Screening crystals of space group R3m that contain phosphorus for a target band gap

Which of 10 crystals of space group R3m that contain phosphorus reaches a band gap of 1.7 eV, within 0.1 eV? r2SCAN+rVV10 calculations in VASP test one candidate at a time. Relaxation of the structures was done earlier with PBE, not with the method used here. Known mean atomic mass of the candidates:

```
candidate  mean atomic mass (u)
In5As3P2                  86.08
Al2In3P5                  55.33
In2BiP                   117.40
In2SbP                    95.59
Al5As3P2                  42.16
GaAlP2                    39.66
VWPC                      69.44
AlIn3AsP3                 67.41
Al2Ga3P5                  41.80
In2AsP                    83.88
```

For crystals of space group R3m that contain phosphorus, earlier results suggest that the band gap is mostly smaller where the mean atomic mass is higher, so the choice follows the mean atomic mass. The first candidate, In2AsP, gives 0.3 eV. The result is too low. Next comes Al5As3P2, whose mean atomic mass is lower (42.16 u). It gives 1.7 eV. This crystal is the one the search was looking for.